You wanted to know what pressure brings the lattice parameter c of Cs2SrV4O12 (P4/mmm) to 5.59 Å, give or take 0.01 Å. I ran PBE calculations in SIESTA 5.4.2 to find out. The calculations can only be run at 0, 1.5, 3 and 6 GPa.

To begin with I did a run at 0 GPa and got 5.65 Å. So far the value had come out too high. As pressure usually shortens the lattice parameters, the sensible next step was 1.5 GPa, and that run gave 5.59 Å. That falls within the tolerance, so no further runs were needed.